My target is a density of 5.006 g/cm³ for LaFe4P12 (Im-3), with a tolerance of 0.008 g/cm³. I vary the biaxial strain in the (001) plane and calculate each setting with MACE-MPA-0 in MACE. Runs are possible only at -1, -0.5, 0, +0.5 and +1 %, so the answer has to come from these settings.

At 0 % I get 5.088 g/cm³. The value so far was too high. Since stretching a crystal usually lowers its density, I moved to +1 %, on the side this points to, and obtained 5.011 g/cm³. Since this is within the tolerance, no further runs were needed.